Question for this entry: at which pressure does the band gap of Sr2Cl2O (Cmmm) come to 3.501 eV (within 0.010 eV)? I answer it with revPBE runs in SIESTA. I can only run the calculations at 0, 1.5, 3 and 6 GPa.

At 3 GPa the result is 3.441 eV. Below target. One run is not enough to choose a direction, so next is 0 GPa, giving 3.549 eV.

The last two runs, joined by a straight line, point to about 1.3 GPa. The closest I can take is 1.5 GPa, which gives 3.497 eV. That matches 3.501 eV within tolerance. Done.